### Crystals that contain zinc screened for a target effective hole mass

The question is this. Which of 16 crystals that contain zinc has an effective hole mass of 1.48 mₑ, within 0.05 mₑ? The effective hole mass is calculated for one candidate at a time, with LDA in GPAW 26.7.0.

Earlier calculations give the band gap for every candidate. The following table lists them.

```
candidate           band gap (eV)
Mg3Zn2Cd3Se8 (Pm)            1.16
Ta2Zn4O9 (P-3c1)             2.91
ZnCd5Te6 (P3m1)              0.61
Zn5HgTe6 (P3m1)              0.54
Na2MgZnAs2 (P-4m2)           0.56
ZnSiN2 (R3m)                 0.96
Zn5CdSe3S3 (Cm)              1.02
Ca2ZnWO6 (P2_1/c)            2.99
MgZn2SeS2 (P3m1)             1.78
ZnCd3S4 (P3m1)               1.11
Zn5Hg3S8 (Pm)                0.71
MgZnCdTe3 (P3m1)             0.98
MgZn2Se3 (I-4m2)             1.61
MgZn2O3 (Imm2)               1.54
CaZnO2 (P-4m2)               1.75
ZnSiN2 (R-3m)                2.29
```

We draw on earlier results for crystals that contain zinc. In these, a larger band gap usually comes with a larger effective hole mass. The search is guided accordingly. The first candidate is Na2MgZnAs2. Its effective hole mass comes out as 0.16 mₑ. The result lies below the target. We therefore turn to a crystal with a larger band gap: Ta2Zn4O9, at 2.91 eV. Its value is 1.46 mₑ. The result matches the target of 1.48 mₑ. This crystal is the one sought.